## Protocol: the strain along [0001] under uniaxial stress needed for a target volume per atom of InAlSb2 (R3m)

Using VASP 6.6.1 with PBE, I determine at which strain along [0001] under uniaxial stress the volume per atom of InAlSb2 (R3m) is 33.0 Å³, to within 0.1 Å³. My calculations are restricted to the settings -3, -2, -1 and 0 %, so I cannot evaluate any value in between.

Run 1 is at −2 %. It gives 32.8 Å³. So far the value is too low. It is known that stretching a crystal usually gives it more volume. I therefore choose −1 % as the next setting and obtain 33.0 Å³. That meets the target of 33.0 Å³ within the tolerance, and the search ends after two runs.